# Al2Ga2P3N (Pm): the share of P replaced by As required for a given formation energy

It was to be found at which share of P replaced by As the formation energy of Al2Ga2P3N (Pm) comes to -0.37 eV/atom, within 0.01 eV/atom. For this, calculations were run with PET-MAD-S 1.6 in UPET. Runs can only be carried out at the following settings: 0, 33.3, 66.7 and 100 %.

The first run, at 0 %, gave -0.51 eV/atom. Since the first run already used an extreme setting and its value came out too low, the search could only continue in one direction. The next run was made at 33.3 %, which gave -0.46 eV/atom.

A linear estimate from the last two runs puts the target at about 93 %, so the nearest setting available, 100 %, was used next. It gave -0.38 eV/atom. This agrees with the target of -0.37 eV/atom within the tolerance. In total, three runs were made.